### Crystals that contain arsenic screened for a target density

The goal is a density of 8.78 g/cm³, within 0.20 g/cm³, and the candidates are 13 crystals that contain arsenic. Calculations with PBEsol in Quantum ESPRESSO are done for one candidate at a time. The known mean atomic mass of all candidates is listed below.

```
candidate    structure  mean atomic mass (u)
Ca4As2O         I4/mmm                    47
Na2SnAs2S6         P-3                    46
Nb3Al3As8          P-6                    69
Al3B3AsN5           Cm                    22
Ta2SbAsO8           P1                    57
Y2GaInAs4       P4/mmm                    83
Zn2AsO5            P-1                    36
Al2InAsP2        I-4m2                    51
Mg3GaAs          Pm-3m                    44
Ag4AsF            R-3m                    88
SrCaAsBr        P4/mmm                    71
Al2GaInAs3P         Pm                    62
InBAsN            P3m1                    54
```

Since earlier results for crystals that contain arsenic mostly pair a higher mean atomic mass with a higher density, the mean atomic mass of each candidate serves as a guide to its density.

Starting with Ta2SbAsO8, the calculated density is 7.30 g/cm³. That is too low. A candidate with a higher mean atomic mass is needed, so Nb3Al3As8 (69 u) comes next and gives 4.94 g/cm³. Against expectation, Nb3Al3As8 lies further from the target. The mean atomic mass alone does not decide the outcome, so the search goes on. Since the value is too low, the next choice is Ag4AsF, with a higher mean atomic mass of 88 u. The result is 8.72 g/cm³. This is the crystal the search was looking for.